### Dependence of the volume per atom of Li3Al2 (R-3m) on biaxial strain in the (0001) plane

For Li3Al2 (R-3m), the aim is a volume per atom of 17.372 Å³ within 0.050 Å³, reached by varying the biaxial strain in the (0001) plane. The runs use PET-MAD-S 1.6 in UPET 0.3.1. Calculations are available only at the settings 0, +1, +2 and +3 %.

At 0 %, the initial run gives 16.350 Å³. It is known that stretching a crystal usually gives it more volume. As the result so far is too low, the search moves to +2 %, where the value is 17.014 Å³. By a linear estimate through the last two points, the target lies at about +3.1 %. The next run therefore uses +3 % and gives 17.350 Å³. The result therefore matches the target of 17.372 Å³ within the tolerance, and no further runs are needed.

The table below collects the runs described above in chronological order.

| strain (%) | volume per atom (Å³) |
|---|---|
| 0 | 16.350 |
| 2 | 17.014 |
| 3 | 17.350 |